This memo describes a search for the biaxial strain in the (10-10) plane at which La2O3 (P-3m1) has a density of 6.580 g/cm³, with a tolerance of 0.006 g/cm³. The calculations use r2SCAN+D4 in VASP. Only the following settings can be evaluated: -0.75, 0, +0.75 and +1.5 %.

A first calculation at 0 % yields 6.662 g/cm³. With the result too high, the next setting is chosen on the side indicated by physics: stretching a crystal usually lowers its density. The run at +1.5 % returns 6.577 g/cm³. This meets the tolerance, and the search is complete after two runs.